### Searching crystals of three elements for a given Young's modulus

The question here is which of 12 crystals of three elements has a Young's modulus of 52 GPa, within 7 GPa. We calculate the Young's modulus one candidate at a time with PET-OMat-S in UPET.

Here is the volume per atom for each candidate, known from earlier calculations:

| candidate | volume per atom (Å³) |
|---|---|
| ZrSn3Se8 (R-3m) | 27.77 |
| ScVGe2 (Pmn2_1) | 16.86 |
| Al4CuRu (P4/mmm) | 16.64 |
| PtIr3Sn4 (R3) | 18.70 |
| Si3Ge8Pb3 (Cm) | 26.31 |
| LaNi3Pb2 (P6/mmm) | 20.02 |
| ScVSi4 (F222) | 14.55 |
| TiWSi2 (Pmc2_1) | 14.49 |
| ZrVN2 (P-6m2) | 10.31 |
| MgHgTe2 (I-42d) | 35.63 |
| InCo2Cu (P3m1) | 14.24 |
| TiAl2Ni (Heusler) | 14.15 |

Among crystals of three elements, earlier results show that a larger volume per atom mostly comes with a lower Young's modulus. This guides which candidate we try next.

First up is ScVGe2, with a Young's modulus of 158 GPa.

Too high. Si3Ge8Pb3, whose volume per atom is 26.31 Å³, is larger in volume per atom and gives 69 GPa.

Linearly, the last two results point to a volume per atom near 28.12 Å³. The closest candidate still open is ZrSn3Se8 at 27.77 Å³, which gives 49 GPa.

So ZrSn3Se8 is our crystal, with 49 GPa, close enough to 52 GPa. We needed three runs.